TiAlCoIr (Pmmm): finding the right biaxial strain in the (010) plane for a target density

So for TiAlCoIr (Pmmm), we're looking for the biaxial strain in the (010) plane where the density comes out at 9.96 g/cm³, within 0.02 g/cm³. The runs are SevenNet-l3i5, done in SevenNet 0.13.0. The choices are -2, -1, 0, +1 and +2 %. Those are the only settings we can run.

First run: 0 %. Result: 10.02 g/cm³. Our value is too high. Because stretching a crystal usually lowers its density, the next step is +1 %. It gives 9.93 g/cm³. No setting hits the target. 9.96 g/cm³ falls between the results of 0 % and +1 %, which are neighbours. Both miss the tolerance. +1 % comes closest, at 9.93 g/cm³. Drawing a line between them, we would hit the target near +0.7 %.